To identify which of 9 crystals of three elements had a volume per atom of 16.9 Å³ within 0.7 Å³, the candidates were calculated individually with PBEsol+D3 in SIESTA.

The candidates are listed below together with their mean atomic mass, which was known in advance.

| candidate | mean atomic mass (u) |
|---|---|
| MgCdSe2 (P3m1) | 74 |
| Mg5ZnSe6 (Cmmm) | 55 |
| LiInO2 (R-3m) | 38 |
| InAlN2 (P-4m2) | 42 |
| Sb4Se3S3 (Cm) | 82 |
| In2BiSb (R3m) | 140 |
| Ga3In2Sb5 (I-4m2) | 105 |
| Ga2SbP (P-4m2) | 73 |
| KMgF3 (cubic perovskite) | 24 |

In earlier results for crystals of three elements, crystals whose mean atomic mass was higher mostly also had a larger volume per atom. Candidates were chosen with this in mind. The search began with In2BiSb, which gave a volume per atom of 36.0 Å³. Being too high, the result led to the choice of Mg5ZnSe6, a crystal with a lower mean atomic mass of 55 u, which yielded 19.8 Å³. The value lay above the target, so the search moved to a lower mean atomic mass. For InAlN2, with 42 u, the calculation gave 12.8 Å³. After three runs, the search was closed without a result. The rule that guided it, applied to the values already obtained, called for a mean atomic mass between 42 u and 55 u. No candidate that remained untried fell within these bounds, and the nearest value found was 19.8 Å³, for Mg5ZnSe6.